**Adjustment of the lattice parameter a of Si3P4 (P6_3/m) by variation of the pressure**

For Si3P4 (P6_3/m), the pressure is to be found at which the lattice parameter a comes to 9.75 Å, with a tolerance of 0.01 Å. The runs are done with RPBE in ABINIT. Runs may be carried out at 0, 1, 2, 3 and 4 GPa, and at no other settings.

The search is started at 0 GPa, where 9.84 Å results. Because pressure usually shortens the lattice parameters, a value that is too high indicates on which side the next setting should lie. The setting 1 GPa was taken and yielded 9.79 Å. From a straight line through the last two results, the target is expected near 1.8 GPa. The run is made at 2 GPa and gives 9.75 Å. With this, the target of 9.75 Å is met within the tolerance, and the search is ended.